The aim of this search is to identify, among 10 films with (11-20) faces, one whose ionisation energy equals 5.0 eV to within 0.1 eV. Each candidate was calculated individually with GPAW 26.7.0 at the HSE06@PBE level. All calculations used structures that had been relaxed beforehand with PBE. The table below gives the band gap of each candidate, taken from earlier calculations.

| candidate | crystal structure | film | band gap (eV) |
|---|---|---|---|
| Ga2AsP(11-20) | R3m | 6.0 Å | 1.008 |
| GaAlSb2(11-20) | R3m | 6.6 Å | 0.569 |
| Ga2O3(11-20) | R-3 | 5.1 Å | 3.664 |
| AlGaInP3(11-20) | P3m1 | 8.0 Å | 2.093 |
| HgCdTe2(11-20) | – | 7 Å, Te at the surface | 1.609 |
| Al2InN3(11-20) | P3m1 | 4.9 Å | 1.826 |
| LiNbO3(11-20) | R3c | 7.8 Å | 4.918 |
| MgCd2SeS2(11-20) | P3m1 | 8.4 Å | 2.837 |
| AlBN2(11-20) | R3m | 7.2 Å | 3.376 |
| MgO(11-20) | P6_3/mmc | 7.0 Å | 4.532 |

For films with (11-20) faces, earlier calculations indicate that the ionisation energy is mostly higher where the band gap is larger. This relation informed the order in which candidates were examined. The first candidate is Ga2AsP(11-20), for which the ionisation energy comes out at 5.6 eV. Being above the target, this result points to a smaller band gap. GaAlSb2(11-20), with 0.569 eV, was therefore calculated next and gives 5.0 eV. The search thus ends with this crystal, whose value agrees with the target of 5.0 eV within the tolerance.